The aim is the share of Ge replaced by Si at which Ge3N4 (I-43d) has a volume per atom of 9.85 Å³ (tolerance 0.08 Å³). Runs were done with PBEsol in the unnamed code. The setting can only take the values 0, 33.3, 50, 83.3 and 100 %.

Starting at 33.3 % gives 10.71 Å³.

That is too high, and one run does not show which direction helps, so I ran 83.3 % as well: 9.87 Å³.

That is close enough to 9.85 Å³ to be within the tolerance, so no further runs are needed.